## Using the share of Ge replaced by Sn to reach a target shear modulus for Mg2Ge (antifluorite)

In this example, the question is at which share of Ge replaced by Sn the shear modulus of Mg2Ge (antifluorite) reaches 31.2 GPa, within 0.7 GPa. To answer it, we run calculations with PET-OMAD-S in UPET. Keep in mind that runs can only be done at the following settings: 0, 25, 50, 75 and 100 %.

To begin, a run at 100 % yields 21.9 GPa. At this point the search has one direction open: the first run used an end setting and its value was too low. So 75 % is next, and it gives 25.1 GPa. Using a straight line through the two latest results, the estimate is about 27 %. The closest setting we can use is 25 %, and it yields 31.6 GPa. That is within the tolerance of the target, so the search is finished.